Screening crystals that contain phosphorus for a set effective electron mass

This search runs through 12 crystals that contain phosphorus, one PBE+D4 calculation in CP2K at a time, until an effective electron mass of 0.297 mₑ, within 0.010 mₑ, turns up. Before these calculations, PBEsol relaxes the crystal structures. The following table collects the band gap of each candidate, as known from earlier calculations.

```
candidate	structure	band gap (eV)
AlGa3In8P12	P1	0.90
AlIn2P3	Cm	1.30
AlGa3As3P	R3m	0.95
Al3InAs2P2	Fmm2	1.29
In3AsP2	I-4m2	0.32
GaIn2P3	Cm	0.79
AlGaIn4P6	P1	1.05
Al2AsP	P-4m2	1.25
Na3As2PBr2	Fmm2	0.65
Al2Ga3P5	R3m	1.54
AlIn3P4	R3m	1.06
GaIn5P6	P3m1	0.51
```

The search draws on a trend in earlier results for crystals that contain phosphorus. Those with a larger band gap mostly show a larger effective electron mass. For Al3InAs2P2, the first candidate, the calculation returns 0.320 mₑ. To bring the value down, we try Al2AsP, with a band gap of 1.25 eV, which is smaller. It returns 0.294 mₑ. The result meets the target of 0.297 mₑ, so this crystal is the answer.